How the pressure is chosen to give Zn3SeS2 (P3m1) a wanted minimum direct gap

A value of the pressure is looked for at which the minimum direct gap of Zn3SeS2 (P3m1) lies within 0.02 eV of 2.85 eV. The calculations are done in GPAW with HSE06@PBE. The crystal structures used here had been relaxed beforehand with a different method, PBEsol. For this question, the settings at which runs can be carried out are 0, 1.5, 3 and 6 GPa, and no others.

The search is started at 0 GPa, where 2.68 eV is obtained. A value that is too low was found at the first setting, which lies at the edge of the available range. All remaining candidates are on one side of it. 1.5 GPa is therefore chosen, and the result is 2.77 eV.

The next setting is found with a straight line through the last two runs, which meets the target at about 2.8 GPa. At 3 GPa, the nearest setting available, a value of 2.85 eV is obtained. The target is therefore met within the tolerance, and the search ends here after three runs.